### Li9BiSb2 (Immm): setting the mean nearest-neighbour distance by biaxial strain in the (001) plane

Search log for Li9BiSb2 (Immm): which biaxial strain in the (001) plane gives a mean nearest-neighbour distance of 2.7820 Å, with a tolerance of 0.0020 Å? Each point is a PBEsol calculation in the unnamed code. We can run at -1.5, -0.75, 0, +0.75 and +1.5 %, with nothing in between.

The search starts at 0 %, which gives 2.8155 Å.

Current result is too high, and stretching a crystal usually moves its atoms apart. That points to −0.75 %, which comes out at 2.8014 Å.

A straight line through the last two runs reaches the target near −1.78 %. The nearest available setting is −1.5 %, which gives 2.7830 Å.

This meets the tolerance. Search finished.

Every run mentioned above appears in the table below, in run order.

| strain (%) | mean nearest-neighbour distance (Å) |
|---|---|
| 0 | 2.8155 |
| −0.75 | 2.8014 |
| −1.5 | 2.7830 |